The question is simple to state: what biaxial strain in the (100) plane gives CrN (I4/mmm) a density of 6.40 g/cm³, to within 0.02 g/cm³? Calculations with PBEsol in VASP provide the answer. The settings at which I am able to carry out runs are -2.4, -1.2, 0, +1.2 and +2.4 %.

A run at 0 % comes first, and it yields 6.49 g/cm³. My result is too high at this point. Since stretching a crystal usually lowers its density, the next setting should be +1.2 %. It gives 6.39 g/cm³. This result lies within the tolerance of the target value, so no further run is needed.